Share of As replaced by Sb as a control on the formation energy of Al6As5P (Pm)

For Al6As5P (Pm), we search for the share of As replaced by Sb that yields a formation energy of -0.4888 eV/atom within 0.0200 eV/atom, running PET-OMat-S calculations in UPET. Only the settings 0, 40, 60, 80 and 100 % enter the calculations, so the answer must come from among them.

A first run at 60 % returns -0.2955 eV/atom.
The first value is too high, but the way down is not yet clear. A run at 80 % gives -0.2420 eV/atom.
The step takes us away from the target, so the next run goes the opposite way, to 40 %, and yields -0.3526 eV/atom.
The direction is right, but the step falls short. At 0 %, further along, we obtain -0.5018 eV/atom.
This is within the tolerance of the target value, so the search ends.
Between the runs, an interpolation places the exact value of -0.4888 eV/atom at about 3.5 %.